PBEsol calculations in the unnamed plane-wave code locate the biaxial strain in the (001) plane that gives BaSrIrO4 (I4mm) an in-plane stress of -9.4 GPa, within 0.8 GPa. The available runs cover -2.4, -1.2, +1.2 and +2.4 % and no settings in between.

A first calculation at +1.2 % returns 3.7 GPa. The current result is too high, and more stretching needs more tensile stress. The search therefore tries -1.2 % next and obtains -4.4 GPa.

From the last two runs, a linear estimate gives about -2.7 %. The closest setting is -2.4 %, and it gives -9.5 GPa. This lies within the tolerance around the target of -9.4 GPa, so the search stops after three runs.